Screening crystals that contain hafnium for a chosen volume per atom

Our goal is to find, among 10 crystals that contain hafnium, a crystal with a volume per atom of 15.903 Å³, to within 0.200 Å³. The volume per atom is calculated with PBEsol in SIESTA, one candidate at a time. The mean atomic mass is known for each crystal on the list:

| candidate | structure | mean atomic mass (u) |
|---|---|---|
| Hf2Ta3V3C8 | Pm | 72 |
| Hf2CoPd2Si4 | Imm2 | 82 |
| HfMoSi | P-62m | 101 |
| ZrHf5N6 | C2/m | 89 |
| Hf2GaC | R-3m | 110 |
| ZrHfNbN3 | I4mm | 67 |
| ZrHfTa2Si4 | Pmm2 | 93 |
| HfW2Mo3C6 | P3m1 | 76 |
| Hf4WC5 | R-3m | 96 |
| Hf2CoPt3Si4 | P-4m2 | 111 |

We can use a trend from earlier results: among crystals that contain hafnium, the mean atomic mass and the volume per atom mostly rise together. So when the volume per atom should be larger, we pick a candidate whose mean atomic mass is higher.

We start with HfW2Mo3C6, and its volume per atom comes out as 10.592 Å³. With the value below the target, Hf2GaC is tried next for its higher mean atomic mass of 110 u. The result is 15.888 Å³. So this crystal is the one we wanted, and we are done.